### Search over strain along [001] under uniaxial stress for a target volume per atom in Ge2Sn2Te3Se (Cm)

This search aimed to find the strain along [001] under uniaxial stress that brings the volume per atom of Ge2Sn2Te3Se (Cm) to 29.248 Å³, within 0.020 Å³. All runs used PBE in GPAW. Runs were only possible at -3, -2, -1 and 0 %.

At 0 %, the first calculation gave 29.424 Å³. Because stretching a crystal usually gives it more volume and the last result was too high, the next setting followed directly: -1 %. Its run gave 29.251 Å³. It lay within the tolerance, and the search stopped there.